# Matching a required density within crystals of space group P-6m2 that contain iridium

The task is to find, among 12 crystals of space group P-6m2 that contain iridium, one whose density is 22.05 g/cm³ within 0.40 g/cm³. The density comes from MACE-MPA-0 calculations in MACE 0.3.16, run for one candidate at a time.

Here is the mean atomic mass for all candidates, which was known beforehand.

| candidate | mean atomic mass (u) |
|---|---|
| PtIr9 | 192.51 |
| NdAuIrSi3 | 102.95 |
| NiPd2IrGe2 | 101.50 |
| CoIrRu2 | 113.32 |
| Mn6AuIr | 89.85 |
| Au2PtIr | 195.31 |
| Mn6PdIr | 78.53 |
| Mn2CoIrGe2 | 84.38 |
| IrRu7 | 112.46 |
| NiPtIr6 | 175.89 |
| Cu6PtIr | 96.07 |
| Al6CuIr | 52.21 |

Among crystals of space group P-6m2 that contain iridium, a higher mean atomic mass has mostly gone with a higher density in earlier results, so the next candidate is chosen accordingly.

1. The search begins with Mn6PdIr, which gives 10.43 g/cm³.
2. That is too low, so the next pick has a higher mean atomic mass: PtIr9, with 192.51 u. It gives 21.97 g/cm³.

That result is within the tolerance of the target, so this is the crystal the search was after.